Picking a crystal by change in volume per atom among platinum-doped crystals

I wanted one of 9 platinum-doped crystals with a change in volume per atom of 0.90 %, within 0.05 %. The candidates were calculated one by one with PET-OMAD-S in UPET. From earlier calculations we already know the distance to the site's neighbours of every candidate:

```
candidate  crystal structure                                                             defect  mean distance to neighbours (Å)
Cr3Ir                  Pm-3n                                         Pt-doped, cell of 32 atoms                           2.5854
CuH                 wurtzite                                         Pt-doped, cell of 36 atoms                           1.7774
Cu                       fcc                                         Pt-doped, cell of 27 atoms                           2.5664
ZrNi3               P6_3/mmc                                         Pt-doped, cell of 24 atoms                           2.6549
LiBeCuIr               F-43m                                         Pt-doped, cell of 32 atoms                           2.3968
TiAlRu2              Heusler                                         Pt-doped, cell of 32 atoms                           2.6507
Ti2ZnPd               P4/mmm  Pt-doped, −1% biaxial strain in the (001) plane, cell of 32 atoms                           2.8914
VIr                   P4/mmm                                         Pt-doped, cell of 32 atoms                           2.6923
ZnPd                  P4/mmm                                         Pt-doped, cell of 32 atoms                           2.7057
```

Among platinum-doped crystals, the earlier data show distance to the site's neighbours and change in volume per atom mostly moving in opposite directions: a larger distance to the site's neighbours usually means a smaller change in volume per atom. The choice of candidates follows that.

The first candidate is Pt-doped ZrNi3, and its change in volume per atom comes out at 1.77 %. That's too high, so next is a crystal with a larger distance to the site's neighbours: Pt-doped Ti2ZnPd, at 2.8914 Å. It gives −0.03 %. A straight-line fit to the last two points suggests a distance to the site's neighbours of about 2.7692 Å. That makes Pt-doped ZnPd (2.7057 Å) the best remaining pick, and it comes out at 0.12 %. That's too low, so next is a crystal with a smaller distance to the site's neighbours: Pt-doped VIr, at 2.6923 Å. It gives 0.16 %. After four runs, I have to report that the search came up empty. The results and the search rule both point to a distance to the site's neighbours somewhere between 2.6549 Å and 2.6923 Å, and there's no untried candidate in that interval. Pt-doped VIr's value of 0.16 % was the nearest we got.